## Biaxial strain in the (001) plane and the band gap of Ta3VO10 (Pm)

Calculations with PBEsol in VASP 6.6.1 show at which biaxial strain in the (001) plane the band gap of Ta3VO10 (Pm) comes to 1.52 eV, within 0.01 eV. Only the settings -1.6, -0.8, 0 and +1.6 % are available for runs.

We start at +1.6 %. The result is 1.41 eV. The search started from an extreme setting. That run gave a value that was too low. All remaining settings therefore lie on one side. The next choice was −0.8 %, which gave 1.46 eV. The last step went the right way but not far enough. So the next run is at −1.6 %, further on. It gives 1.51 eV. This is close enough to the target of 1.52 eV. The search stops here.